To find the strain along [0001] under uniaxial stress that gives Al4CoNiRu2 (R-3m) a density of 6.928 g/cm³ (within 0.009 g/cm³), I ran a series of PET-OMat-S calculations in UPET. Only the following settings can be run: 0, +1.2, +2.4 and +3.6 %.

At 0 % the result is 6.998 g/cm³. The value so far is too high. Since stretching a crystal usually lowers its density, the next setting to try is +1.2 %, which gives 6.954 g/cm³. Fitting a straight line to the last two runs gives roughly +1.9 %. Taking the nearest available setting, +2.4 %, the result is 6.911 g/cm³. The search ends without a match. Settings +1.2 % and +2.4 % are neighbours, and their results bracket 6.928 g/cm³, yet both fall outside the tolerance. Of the two, +2.4 % comes closest at 6.911 g/cm³. Interpolating linearly between them puts the target at roughly +1.9 %.

Here are all the runs described above, in the order they were made:

| strain (%) | density (g/cm³) |
|---|---|
| 0 | 6.998 |
| 1.2 | 6.954 |
| 2.4 | 6.911 |